## Matching a wanted minimum direct gap within a set of crystals that contain nitrogen

Which of 11 crystals that contain nitrogen has a minimum direct gap of 6.16 eV, within 0.20 eV? The minimum direct gap is calculated for one candidate at a time, with HSE06 in VASP. The structures used here were relaxed with PBEsol before these calculations were made. The following table lists the candidates with their mean atomic mass, known beforehand.

| candidate | structure | mean atomic mass (u) |
|---|---|---|
| Si2GeN4 | R3m | 26 |
| Y4Sc3InN8 | P2/m | 45 |
| YSc5N6 | P2/m | 33 |
| TaN | I4_1md | 97 |
| Sc3Al2InN6 | C2/m | 32 |
| Al3InB2N6 | P1 | 25 |
| ScInN2 | R-3m | 47 |
| Sc2InN3 | I4/mmm | 41 |
| YSc2Al3N6 | C2/m | 29 |
| YScN2 | I4_1/amd | 40 |
| Si3N4 | P31c | 20 |

Among crystals that contain nitrogen, a higher mean atomic mass mostly goes with a smaller minimum direct gap. This follows from earlier results and guides the search.

For ScInN2, the first candidate, the calculated minimum direct gap is 3.77 eV.

The result is below the target. The next choice is Si3N4, with a lower mean atomic mass of 20 u. It gives 6.19 eV.

This crystal meets the target. The search took two runs.